Locating a wanted formation energy among crystals that contain chromium

This section seeks, among 12 crystals that contain chromium, a crystal whose formation energy equals -0.4169 eV/atom to within 0.0400 eV/atom, with each candidate calculated in turn using PET-OMat-S as implemented in UPET.

Earlier calculations have already provided the mean nearest-neighbour distance for every candidate, and these values are collected below.

| candidate | mean nearest-neighbour distance (Å) |
|---|---|
| TiNb2CrN4 (P2/m) | 2.122 |
| Nb2Cr3WN6 (Cmmm) | 2.101 |
| ScCr2CuS4 (P4/mmm) | 2.346 |
| TiCrN2 (R-3m) | 2.083 |
| Cr3W2N5 (P-6m2) | 2.103 |
| Cr2S3 (R-3) | 2.389 |
| VCrB2 (C2/m) | 1.978 |
| Ta2CrN3 (P-6) | 2.050 |
| ZrTi3CrN5 (Cm) | 2.074 |
| CrWP2 (P3m1) | 2.380 |
| Cr2Fe2Ni (Fmm2) | 2.439 |
| CrCdTeSe (R3m) | 2.641 |

Previous results for crystals that contain chromium suggest a common trend: where the mean nearest-neighbour distance is larger, the formation energy is mostly higher as well, and the search draws on this.

1. The first crystal calculated is VCrB2, which gives -0.6876 eV/atom.
2. Because the value is below the target, TiNb2CrN4 is tried next, since its mean nearest-neighbour distance of 2.122 Å is larger. It returns -1.0103 eV/atom.
3. Against the rule of thumb, TiNb2CrN4 takes the value further from the target, so the mean nearest-neighbour distance evidently does not decide the outcome on its own. The search goes on from here. With the value too low, the next choice is Cr2Fe2Ni, which has a larger mean nearest-neighbour distance of 2.439 Å and gives 0.0418 eV/atom.
4. From a straight line through the last two results, the target should correspond to a mean nearest-neighbour distance of roughly 2.301 Å, and the nearest remaining candidate, ScCr2CuS4 with 2.346 Å, gives -0.6120 eV/atom.
5. A linear estimate based on the last two results suggests a mean nearest-neighbour distance of about 2.374 Å. Of the remaining crystals, CrWP2 (2.380 Å) lies nearest to this, and its result is -0.4392 eV/atom.

It follows that this is the crystal being looked for, found after five runs.